Here we search 13 antimony-doped crystals for a change in volume per atom of 3.9 %. The tolerance is 0.2 %. We calculate one candidate after the other with PBE in Quantum ESPRESSO 7.5. Earlier calculations give the distance to the site's neighbours of each candidate. Here they are.

```
candidate   crystal structure                      defect  mean distance to neighbours (Å)
Cd3HgSeS3                P3m1  Sb-doped, cell of 32 atoms                           2.6835
W2MoSi4Ge2                 Cm  Sb-doped, cell of 27 atoms                           2.7491
Ge3N4                   I-43d  Sb-doped, cell of 28 atoms                           2.0897
ZrO2                 P4_2/nmc  Sb-doped, cell of 24 atoms                           2.1115
SiGe3O8                  Cmmm  Sb-doped, cell of 48 atoms                           2.0111
TaNb2N3                 P-6m2  Sb-doped, cell of 24 atoms                           2.3921
Zn6Te2SeS3               P3m1  Sb-doped, cell of 36 atoms                           2.5741
ZnCdTe2                 P-4m2  Sb-doped, cell of 32 atoms                           3.0164
Sc4Ir7Si6               Im-3m  Sb-doped, cell of 34 atoms                           2.6681
PbTe                rock salt  Sb-doped, cell of 32 atoms                           3.1913
SrTe                rock salt  Sb-doped, cell of 32 atoms                           3.3488
InMo3Se3               P6_3/m  Sb-doped, cell of 28 atoms                           2.8944
Zn2SeS                  P-4m2  Sb-doped, cell of 32 atoms                           2.5953
```

We can lean on earlier results for antimony-doped crystals. In those, crystals with a larger distance to the site's neighbours mostly had a smaller change in volume per atom. The choice follows this trend. First candidate: Sb-doped ZrO2. Its change in volume per atom is 1.5 %. That is too low. So next we pick a crystal with a smaller distance to the site's neighbours: Sb-doped SiGe3O8, at 2.0111 Å. It gives 4.4 %. Draw a straight line through the last two results. It reaches the target near a distance to the site's neighbours of 2.0284 Å. The closest remaining candidate is Sb-doped Ge3N4 (2.0897 Å), and it gives 3.8 %. So the search ends here, after three runs. This is the crystal we wanted.